**A survey of crystals of space group Cm for a chosen electronic permittivity**

We seek, among 11 crystals of space group Cm, a crystal whose electronic permittivity equals 9.364 to within 0.300, calculating the electronic permittivity of each candidate in turn with Quantum ESPRESSO using PBEsol.

The table below lists the band gap of each candidate, taken from earlier calculations.

```
candidate,band gap (eV)
Mg2TeSe,1.988
KNO2,2.437
KPH2SO3,4.620
YAl3N4,2.405
YScAlInN4,1.254
Al6SbAs4P,1.125
Sc2AlInN4,1.275
Cs2RbKS6,1.349
GeSiC2,2.279
Al4As3P,1.580
BaSrHN,1.820
```

For crystals of space group Cm, earlier results show that the band gap and the electronic permittivity mostly move in opposite directions, with a larger band gap usually coinciding with a lower electronic permittivity, and the search made use of this.

The search starts with GeSiC2, for which the calculation gives 7.619. Since the target is undershot, the next candidate is Al4As3P, whose band gap is smaller at 1.580 eV, and it returns 9.282. The crystal thus satisfies the requirement, and the search concluded after two runs.